At which biaxial strain in the (11-20) plane does the volume per atom of MgTe (wurtzite) reach 33.384 Å³, within 0.070 Å³? We answer this with SCAN calculations in VASP. Only the settings -2, -1, 0, +1 and +2 % are available for runs.

The first run, at 0 %, gives 33.589 Å³. So far the result is too high. We know that stretching a crystal usually gives it more volume. This points to -1 % as the next setting, which gives 33.260 Å³. Both neighbouring settings, -1 % and 0 %, miss the tolerance, although the target of 33.384 Å³ lies between their results. The search therefore reports -1 % as the closest, with 33.260 Å³. Interpolating linearly between the two results gives an estimate of about -0.6 %.